**Adjusting thickness of a film with (100) faces to reach a chosen ionisation energy in MgSiO3 (C2/m)**

Which thickness of a film with (100) faces brings the ionisation energy of MgSiO3 (C2/m) to 6.551 eV, within 0.008 eV? Calculations with PBE, done in Quantum ESPRESSO, settle this. Calculations can be done at 5.2, 10.4, 15.6 and 20.8 Å and at no other setting.

At 15.6 Å, the first run gives 6.566 eV. This is too high. The direction is not yet known, so a second run is made at 20.8 Å. It gives 6.570 eV.

Wrong direction. Next run on the other side, at 10.4 Å: 6.546 eV. This is close enough. The search stops.

All runs described above are given below, in order.

```
thickness (Å)  ionisation energy (eV)
15.6                            6.566
20.8                            6.570
10.4                            6.546
```